Screening crystals with the Heusler structure by maximum zone-centre phonon frequency without LO shift

The question is which of 14 crystals with the Heusler structure has a maximum zone-centre phonon frequency without LO shift of 198.1 cm⁻¹, within 10.0 cm⁻¹. We calculate the maximum zone-centre phonon frequency without LO shift one candidate at a time, with LDA in SIESTA 5.4.2. The following table lists the volume per atom for each candidate, taken from earlier calculations.

| candidate | volume per atom (Å³) |
|---|---|
| LiAl2Pt | 13.52 |
| NbAlRu2 | 14.18 |
| ZrZnAg2 | 16.51 |
| Li2InPb | 19.37 |
| LiSc2Ir | 16.20 |
| TiAlRu2 | 13.42 |
| LiAl2Pd | 13.50 |
| Sc2ZnIr | 16.18 |
| TaAlRu2 | 14.08 |
| LiAl2Ni | 12.06 |
| Al2CoPt | 12.57 |
| CsNa2P | 25.34 |
| LiSc2Ru | 16.25 |
| YInAg2 | 19.71 |

We are guided by earlier results for crystals with the Heusler structure, in which those with a larger volume per atom mostly show a lower maximum zone-centre phonon frequency without LO shift.

Our first choice is TaAlRu2. The result is 308.5 cm⁻¹.

Since the value is too high, we pick a candidate with a larger volume per atom. That is ZrZnAg2, at 16.51 Å³, which yields 204.1 cm⁻¹.

That matches the target of 198.1 cm⁻¹, so this crystal is the one sought.